This section finds the biaxial strain in the (100) plane that gives NiPtSiGe (P2_1) a volume per atom of 14.78 Å³. The tolerance is 0.02 Å³. PET-OMat-S calculations in UPET 0.3.1 are used. The available settings are 0, +1, +2 and +3 %. No other settings can be run.

The search begins at 0 %, which gives 14.42 Å³. The current result is too low. It is known that stretching a crystal usually gives it more volume. This points to +2 %, which gives 14.67 Å³. Drawing a straight line through the last two results gives about +2.9 %. At +3 %, the nearest setting, the result is 14.79 Å³. This lies within the tolerance. The search stops here, after three runs.

Runs, in the order they were made:

\begin{tabular}{lr}
\hline
strain (\%) & volume per atom (Å³) \\
\hline
0 & 14.42 \\
2 & 14.67 \\
3 & 14.79 \\
\hline
\end{tabular}